# Sc8Al2GaInN12 (P-1): mean nearest-neighbour distance against biaxial strain in the (001) plane

Target: a mean nearest-neighbour distance of 2.1370 Å for Sc8Al2GaInN12 (P-1), within 0.0020 Å. The biaxial strain in the (001) plane is varied in PBE runs with VASP. We can run at -4.5, -3, -1.5 and 0 % only.

A first run at 0 % yields 2.1870 Å. The value so far is too high. Since stretching a crystal usually moves its atoms apart, the next run uses -1.5 %, which gives 2.1710 Å. From the last two runs, a straight line points to about -4.7 %. Running at the nearest setting, -4.5 %, gives 2.1370 Å. This is within tolerance of the target, so the search ends.